**Setting the ionisation energy of AlGaIn2As4 (Cm) by thickness of a film with (010) faces**

Sought here is the thickness of a film with (010) faces at which AlGaIn2As4 (Cm) attains an ionisation energy of 5.00 eV, within 0.01 eV, as calculated with PBE in GPAW. For this search, the permitted settings are 4.2, 6.3, 8.4 and 10.5 Å and no others.

The search begins at 8.4 Å, which gives 5.05 eV. This is above the target, and one run does not show which way to go, so a second run is made at 10.5 Å. It gives 5.00 eV. Since the result falls within the tolerance of the target, the search ends.